Target: a band gap of 2.20 eV for CdTe (wurtzite), within 0.04 eV, reached by adjusting the thickness of a film with (11-20) faces. Method: PBE, in VASP. Within this protocol, a run can be made at each of 4.7, 7, 9.4 and 11.7 Å, and at no setting outside this list.

The first run, at 11.7 Å, gives 1.40 eV.

The starting setting was the most extreme one available, and the value it produced was too low. It follows that the answer must lie among the settings on one side only. The next step therefore takes 7 Å, with the result 1.76 eV.

Since the last step fell short, the search continues in the same direction to 4.7 Å, which gives 2.21 eV.

With this the target of 2.20 eV is met within the tolerance, and the search is complete.